The aim is to find the share of Pb replaced by Sr at which the mean nearest-neighbour distance of PbO (P4/nmm) comes to 2.3136 Å, within 0.0030 Å, using r2SCAN+rVV10 calculations in the unnamed code. The accessible settings are limited to 0, 25, 50, 75 and 100 %, and no intermediate values can be run.

The search starts at 100 %, which gives 2.4437 Å.

With the first run at the end of the available range and its result too high, all remaining candidates lie on one side. 75 % is tried next and gives 2.3663 Å.

Next, a linear estimate through the last two runs gives about 58 %, so the run is made at 50 %, the nearest available. It gives 2.3608 Å.

The last step went the right way but not far enough, so the next run is at 25 %, further on. It gives 2.3217 Å.

Right direction, but not far enough yet. At 0 %, further along, the result is 2.3151 Å.

This is within the tolerance of the target, and the search ends.